A worked example: biaxial strain in the (10-10) plane and the volume per atom of In2SbAs (R3m)

The task is to find the biaxial strain in the (10-10) plane at which In2SbAs (R3m) has a volume per atom of 31.7 Å³. A result within 0.1 Å³ counts. We use PBEsol in VASP. Runs are possible at -1.5, -0.75, 0, +0.75 and +1.5 %, and at no other setting.

The first run is at 0 %. It gives 31.4 Å³. We are too low at the moment. Recall that stretching a crystal usually gives it more volume. This points us to +1.5 %, which gives 32.0 Å³. A linear estimate from the last two runs puts the target near +0.75 %. We take the closest setting we have, +0.75 %. The result is 31.7 Å³. The result lies within the tolerance. The search is over after three runs.